The pressure at which the c-axis lattice thermal conductivity at 300 K of MgZnO2 (P-6m2) reaches 36.02 W/(m K), within 0.50 W/(m K), is determined from PET-OMat-S calculations performed with UPET 0.3.1. Runs could be performed at 0, 1.5, 3 and 4.5 GPa only.

At 3 GPa, a value of 38.72 W/(m K) is obtained. A value above the target is obtained, so a second point is required to establish the trend. At 4.5 GPa, 42.37 W/(m K) results.

A straight line through the last two runs reaches the target at about 1.9 GPa. The nearest available setting, 1.5 GPa, gives 36.02 W/(m K). With this value, the target of 36.02 W/(m K) is reached within the tolerance after three runs, and the search was stopped.